We looked for the biaxial strain in the (001) plane that brings the lattice thermal conductivity at 300 K of Al2InN3 (I-4m2) to 94.99 W/(m K) (tolerance 0.60 W/(m K)), calculating with PBEsol in VASP. Only -4.5, -3, -1.5 and 0 % can be used as settings for the runs.

The first run, at 0 %, gives 88.54 W/(m K).
The opening run used the end setting and fell short. Only one side of the range is left to try, so the next run uses −1.5 %, giving 94.96 W/(m K).
This is close enough to 94.99 W/(m K), and the search ends after two runs.